Which of 10 indium vacancies in crystals that contain arsenic has a defect formation energy of 1.4 eV, within 0.1 eV? You calculate the defect formation energy for one candidate at a time with SevenNet-l3i5+D3(BJ) in SevenNet.

Previous calculations supply the outward shift of the neighbours of all candidates, listed below.

```json
[
  {"candidate": "In5Sb3As2", "crystal structure": "R3m", "defect": "In vacancy (site 4 of 5), cell of 29 atoms", "mean outward shift of neighbours (Å)": -0.429},
  {"candidate": "Ga4In2SbAs5", "crystal structure": "P3m1", "defect": "In vacancy (next to 4 As), cell of 35 atoms", "mean outward shift of neighbours (Å)": -0.449},
  {"candidate": "In3AsP2", "crystal structure": "I-4m2", "defect": "In vacancy (next to 4 P), cell of 29 atoms", "mean outward shift of neighbours (Å)": -0.222},
  {"candidate": "AlInSbAs", "crystal structure": "R3m", "defect": "In vacancy, cell of 27 atoms", "mean outward shift of neighbours (Å)": -0.372},
  {"candidate": "In5AsP4", "crystal structure": "Cm", "defect": "In vacancy (site 4 of 5), cell of 29 atoms", "mean outward shift of neighbours (Å)": -0.217},
  {"candidate": "AlInAsP", "crystal structure": "Pmm2", "defect": "In vacancy, cell of 31 atoms", "mean outward shift of neighbours (Å)": -0.345},
  {"candidate": "InAs", "crystal structure": "zinc blende", "defect": "In vacancy, cell of 31 atoms", "mean outward shift of neighbours (Å)": -0.384},
  {"candidate": "Ga2In4As3P3", "crystal structure": "Cm", "defect": "In vacancy (site 4 of 4), cell of 23 atoms", "mean outward shift of neighbours (Å)": -0.329},
  {"candidate": "GaInSbAs", "crystal structure": "R3m", "defect": "In vacancy, cell of 27 atoms", "mean outward shift of neighbours (Å)": -0.392},
  {"candidate": "In3As2P", "crystal structure": "P3m1", "defect": "In vacancy (next to 3 As and 1 P), cell of 23 atoms", "mean outward shift of neighbours (Å)": -0.341}
]
```

We pick candidates with a simple rule that holds for indium vacancies in crystals that contain arsenic: a larger outward shift of the neighbours usually comes with a higher defect formation energy. First you compute the In vacancy in Ga2In4As3P3 and get 2.3 eV. The value is too high. Next is the In vacancy in Ga4In2SbAs5, whose outward shift of the neighbours of −0.449 Å is smaller, and the result is 1.5 eV. The value is close enough to 1.4 eV, so this crystal is the answer.